I wanted to know at which biaxial strain in the (001) plane the mean nearest-neighbour distance of GaAlAs2 (P-4m2) reaches 2.485 Å, within 0.002 Å. I answered this with calculations using PBE in Quantum ESPRESSO 7.5. I can only run the calculation at the following settings: -2, -1, 0, +1 and +2 %.

At 0 %, the first run gives 2.482 Å.

So far the value is too low. Since stretching a crystal usually moves its atoms apart, I moved to +1 %, which gives 2.491 Å. The search ends here without a match. 0 % and +1 % are neighbours among the available settings, and 2.485 Å lies between their results. Neither result is within the tolerance. Of the two, 0 % comes closest with 2.482 Å. A linear interpolation places the target at about +0.3 %.